### Locating the thickness of a film with (110) faces that yields a desired minimum direct gap for ZnS (zinc blende)

This section locates the thickness of a film with (110) faces at which the calculated minimum direct gap of ZnS (zinc blende) equals 2.29 eV, within 0.01 eV. All runs use LDA in GPAW. The crystal structures were relaxed beforehand with PBEsol. No setting other than 5.7, 7.6, 9.5 and 11.4 Å can be sampled.

Starting from 9.5 Å, the calculation gives 2.34 eV.

With the result above the target and only one point available, a run at 5.7 Å tests the direction. It returns 2.42 eV.

Since the value moved away from the target, the search turns to 11.4 Å, which returns 2.29 eV.

This lies within the tolerance, and the search ends after three runs.

Below, the runs appear in the order in which they were made.

| thickness (Å) | minimum direct gap (eV) |
|---|---|
| 9.5 | 2.34 |
| 5.7 | 2.42 |
| 11.4 | 2.29 |